Which of the films with (010) faces has the wanted ionisation energy

Question: which of 9 films with (010) faces has an ionisation energy of 4.6 eV, within 0.1 eV? The ionisation energy is calculated with LDA in Quantum ESPRESSO, one candidate at a time. Geometries were not relaxed here. They were taken from a relaxation with PBEsol. Earlier calculations give the band gap of each candidate:

```
candidate         crystal structure                              film  band gap (eV)
Sc2GeTe2Se2(010)               Imm2                             8.6 Å            0.5
NaHO(010)                    P2_1/m                            10.1 Å            2.6
LaYO3(010)                        –            8 Å, La at the surface            2.9
SiGeO4(010)                  P2_1/c                             8.6 Å            2.9
ZrTiO4(010)                  P2_1/m                             7.2 Å            3.2
HfO2(010)                    P2_1/c                            10.3 Å            1.9
SiGe3H(010)                       –  13 Å, H-capped, H at the surface            0.2
IrSbTe(010)                  Pca2_1                            12.8 Å            0.3
HfTiO4(010)                P2_12_12                            10.1 Å            2.8
```

The choice follows a trend seen in earlier results for films with (010) faces. There, a larger band gap mostly means a higher ionisation energy. Starting with NaHO(010) gives an ionisation energy of 4.3 eV. Too low. Next is a crystal with a larger band gap, LaYO3(010) at 2.9 eV. Result: 4.6 eV. This is the crystal searched for. The search ends.